This part of the data set looks for a crystal among 8 crystals of space group I-4m2 whose formation energy is -0.43 eV/atom, to within 0.01 eV/atom. Candidates are calculated one after the other with AM05 in VASP. For each candidate, the volume per atom is already available from earlier calculations and is collected in the table that follows.

| candidate | volume per atom (Å³) |
|---|---|
| In3SbAs2 | 30.6 |
| Ga3SbAs2 | 24.7 |
| GeSb2Se4 | 25.5 |
| Al3SbAs2 | 25.0 |
| SnBi2Te4 | 34.5 |
| Sc2GeTe2Se2 | 25.7 |
| AlGa4Sb5 | 28.9 |
| AlGa4P5 | 20.2 |

Earlier results for crystals of space group I-4m2 show that those with a larger volume per atom mostly have a higher formation energy, and this guided the choice of candidates.

Calculating Al3SbAs2 first yields a formation energy of -0.26 eV/atom. To bring the value down, the search turns to AlGa4P5, which has a smaller volume per atom of 20.2 Å³. Its result is -0.43 eV/atom. This crystal is the one that was looked for, and the search stopped here.